To find which of 12 crystals of space group Cm reaches a density of 4.577 g/cm³ (within 0.200 g/cm³), I ran PBEsol in VASP 6.6.1 on one candidate after another. I started from the mean atomic mass, which is known for all candidates:

| candidate | mean atomic mass (u) |
|---|---|
| In4Br2N3Cl | 69.66 |
| ZrTi2Pb3O9 | 63.50 |
| Hg6TeSe2S3 | 132.11 |
| TaAgW3 | 168.07 |
| ScAl2Ga3N6 | 32.68 |
| AlGa2Au3Te6 | 126.91 |
| Mg5CdSe4S2 | 51.16 |
| HfTiNb2O8 | 45.01 |
| Mn2ZnCdTe4 | 99.76 |
| AlB2AsN2 | 25.26 |
| Zn3Cd5Se4S4 | 75.14 |
| Ga7As3P4 | 59.77 |

Earlier results for crystals of space group Cm suggest that the density is mostly higher when the mean atomic mass is higher. That guided my choice. The first candidate is AlGa2Au3Te6, and its density comes out as 6.987 g/cm³. Since the value is too high, the next choice is Mn2ZnCdTe4, whose mean atomic mass is lower at 99.76 u. The result is 5.398 g/cm³. The straight line through the last two points hits the target around a mean atomic mass of 85.73 u. Zn3Cd5Se4S4 is closest among the rest, with 75.14 u, and gives 5.148 g/cm³. With the value too high, the next candidate is In4Br2N3Cl, with a lower mean atomic mass (69.66 u). It yields 5.342 g/cm³. That result for In4Br2N3Cl goes against the trend, so the mean atomic mass alone doesn't decide it. I continued from this point. Since the value is too high, the next choice is Ga7As3P4, whose mean atomic mass is lower at 59.77 u. The result is 4.694 g/cm³. So this crystal is the answer, after five runs.